**Search for a chosen work function among sheets that contain vanadium**

Calculations with rev-vdW-DF2 in VASP 6.6.1 search 10 sheets that contain vanadium for a work function of 5.722 eV, within 0.040 eV. One candidate is calculated at a time.

The table lists the candidates with their mean nearest-neighbour distance. The values come from earlier calculations.

<table>
<tr><th>candidate</th><th>form</th><th>mean nearest-neighbour distance (Å)</th></tr>
<tr><td>VSn2Se6</td><td>2 layers</td><td>2.5408</td></tr>
<tr><td>HfVTe2S2</td><td>2 layers</td><td>2.5471</td></tr>
<tr><td>HfVSe4</td><td>single layer</td><td>2.5588</td></tr>
<tr><td>HfVTe4</td><td>single layer</td><td>2.7728</td></tr>
<tr><td>VFeBr6</td><td>single layer</td><td>2.5143</td></tr>
<tr><td>VGe2As</td><td>2 layers</td><td>2.5008</td></tr>
<tr><td>VTeSe</td><td>2 layers</td><td>2.5613</td></tr>
<tr><td>VSnSe4</td><td>2 layers</td><td>2.5217</td></tr>
<tr><td>VWMoS6</td><td>2 layers</td><td>2.3777</td></tr>
<tr><td>VS2</td><td>4 layers</td><td>2.3503</td></tr>
</table>

Earlier results for sheets that contain vanadium suggest a rule. A larger mean nearest-neighbour distance mostly comes with a smaller work function. Candidates were chosen with this in mind.

1. The search starts with VGe2As. The result is 4.686 eV.
2. The result is too low. The next crystal, VS2, has a smaller mean nearest-neighbour distance of 2.3503 Å. It yields 6.192 eV.
3. From the last two results, a linear estimate gives a mean nearest-neighbour distance of about 2.3973 Å. The next candidate is VWMoS6, with 2.3777 Å. It gives 6.021 eV.

Of the values computed in three runs, the one for VWMoS6 (6.021 eV) came closest. By those results and the search rule, the wanted crystal should have a mean nearest-neighbour distance between 2.3777 Å and 2.5008 Å. No untried candidate falls there, so the search ends without a result.